The lattice parameter c of ZnAu2SiS4 (I-42m) should come to 11.5826 Å, within 0.0060 Å. The question is which pressure achieves this. Runs with r2SCAN in the unnamed code are used to find out. Only 0, 2, 4 and 6 GPa can be used. Other settings are not available for runs.

A first calculation at 0 GPa gives 11.6962 Å.

So far the result is too high. Since pressure usually shortens the lattice parameters, the search moves to 2 GPa. That run gives 11.6455 Å.

A linear estimate from the last two runs points to about 4.5 GPa. The closest setting that can be used is 4 GPa. The result there is 11.6095 Å.

The last two runs define a straight line. It meets the target near 5.5 GPa. The run is made at 6 GPa, the nearest setting, and gives 11.5852 Å.

The result meets the target of 11.5826 Å within the tolerance. The search stops after four runs.